To find where the mean nearest-neighbour distance of WSnO5 (Pm) equals 1.9196 Å within 0.0020 Å, we vary the pressure and calculate each setting with PET-OMat-S in UPET. We compute this quantity only at 0, 5, 10, 15 and 20 GPa.

The search begins at 0 GPa, which yields 1.9281 Å. The value so far is too high. Since pressure usually brings the atoms closer together, the next run uses 5 GPa, which gives 1.9189 Å.

This run satisfies the tolerance and completes the search. Between the runs, an interpolation gives exactly 1.9196 Å at roughly 4.62 GPa.